One candidate at a time, r2SCAN calculations in VASP 6.6.1 give the electron affinity of 8 films that contain sulfur, until one reaches 3.3 eV within 0.1 eV. Before the calculations, each structure was relaxed with PBEsol. From earlier calculations, the candidates have the following band gaps.

| candidate | crystal structure | film | band gap (eV) |
|---|---|---|---|
| CdHgSeS(11-20) | R3m | 8.5 Å | 1.350 |
| Ge5Te4S(010) | Cm | 8.2 Å | 0.777 |
| Hg5Se4S(11-20) | R3m | 6.5 Å | 0.972 |
| InTlS2(11-20) | R-3m | 7.7 Å | 1.323 |
| Al3GaS6(010) | Cm | 3.6 Å | 2.069 |
| Zr3Sn3Te2S10(110) | – | 8 Å, Te at the surface | 0.498 |
| SnSeS(110) | I4_1md | 5.3 Å | 1.075 |
| Mg3Se2S(100) | I-4m2 | 8.3 Å | 3.501 |

For films that contain sulfur, earlier results show that a larger band gap mostly goes with a smaller electron affinity, and the choice of candidates follows this.

The first candidate is CdHgSeS(11-20), with an electron affinity of 4.5 eV.

The result is too high. Next is Al3GaS6(010), whose band gap is larger (2.069 eV), giving 3.8 eV.

Too high, so we move to a larger band gap: Mg3Se2S(100), with 3.501 eV, gives 3.1 eV.

No untried candidate has a band gap between 2.069 eV and 3.501 eV, the interval that the results and the search rule give for a target of 3.3 eV. The search therefore stops here. The nearest value was 3.1 eV, for Mg3Se2S(100).